# Adjusting pressure to reach a target lattice parameter b in TaVS5 (P2/m)

Calculations at the PBEsol level in the unnamed code are used here to find at which pressure the lattice parameter b of TaVS5 (P2/m) equals 3.7404 Å, within 0.0200 Å. Runs are possible only at the following settings: 0, 2, 4 and 6 GPa.

Starting at 0 GPa, the calculation gives 4.1211 Å. At present the value is too high. Physics tells us that pressure usually shortens the lattice parameters, so 4 GPa comes next. Its result is 3.9340 Å.

The last change moved toward the target without reaching it, and 6 GPa, further on, gives 3.7435 Å. Being within the tolerance, this result concludes the search.